# Tuning the volume per atom of NaLiTaNbO6 (R3) through the biaxial strain in the (11-20) plane

It is to be determined at which biaxial strain in the (11-20) plane a volume per atom of 11.592 Å³ ± 0.050 Å³ is obtained for NaLiTaNbO6 (R3). PET-OMAD-S calculations are run in UPET for this. No settings other than -3, -1.5, 0, +1.5 and +3 % are accessible for the runs.

A first run at 0 % gives 11.371 Å³. Because stretching a crystal usually gives it more volume, a value that is too low indicates on which side the next setting should lie. The setting +3 % was taken and yielded 11.887 Å³.

The last two runs are joined by a straight line, which meets the target at about +1.3 %. The nearest setting, +1.5 %, gives 11.619 Å³. Since the tolerance is satisfied, the search stops at this point, after three runs.